I looked for a crystal among 11 crystals of four elements with a volume per atom of 25.71 Å³ within 0.70 Å³, calculating one candidate at a time with MACE-MPA-0+D3(BJ) in MACE.

For every candidate, the mean atomic mass is known in advance:

\begin{tabular}{lrr}
\hline
candidate & structure & mean atomic mass (u) \\
\hline
Ca2TaBiO6 & C2/m & 56.61 \\
ZrHfSeS3 & P3m1 & 74.14 \\
GaIn3Se2S2 & R3m & 79.53 \\
ZnCd4HgS6 & Pm & 75.66 \\
InBi2SbTe6 & Pm & 142.01 \\
Li2TaVO6 & R-3 & 34.18 \\
YScCO & P6\_3mc & 40.47 \\
Sr6GeSnO2 & Pmma & 74.91 \\
BaP2H4O4 & Ccce & 24.30 \\
Ba3Ti2SnO9 & Amm2 & 51.36 \\
HfTiSi2O8 & P2 & 34.21 \\
\hline
\end{tabular}

In earlier results for crystals of four elements, the volume per atom was mostly larger where the mean atomic mass was higher. I took this as the guide for the search. I started with ZrHfSeS3. Its volume per atom comes out as 22.41 Å³. Since the value is too low, the next choice is GaIn3Se2S2, whose mean atomic mass is higher at 79.53 u. The result is 27.08 Å³. Too high. I moved to a lower mean atomic mass with Sr6GeSnO2 (74.91 u), which gives 25.67 Å³. This is the crystal I was looking for, so the search ends here.